Adjustment of the strain along [0001] under uniaxial stress to reach a chosen mean nearest-neighbour distance for MgCd3S4 (R3m)

Target: a mean nearest-neighbour distance of 2.5001 Å for MgCd3S4 (R3m), within 0.0005 Å. The setting varied is strain along [0001] under uniaxial stress, and each run is carried out with PBEsol in VASP. Only the settings 0, +0.8, +1.6 and +2.4 % are available for runs in this workflow.

A first calculation at 0 % returns 2.4938 Å. At this point the result is too low. It is known that stretching a crystal usually moves its atoms apart, so the search moves to +1.6 %, obtaining 2.5003 Å. This meets the target of 2.5001 Å within the tolerance, which concludes the search.